For TiSiN2O (Cc) I look for the biaxial strain in the (010) plane that brings the volume per atom to 14.444 Å³, give or take 0.020 Å³, using PBEsol in GPAW. I can only run the calculations at -1.2, 0, +1.2 and +2.4 %.

At 0 % the first run gives 14.178 Å³. Stretching a crystal usually gives it more volume. With the current value too low, that points me to +1.2 %, and the run there gives 14.322 Å³. A straight line through the last two runs reaches the target at about +2.2 %. The nearest available setting is +2.4 %, which gives 14.445 Å³. This is close enough to 14.444 Å³, and the search ends.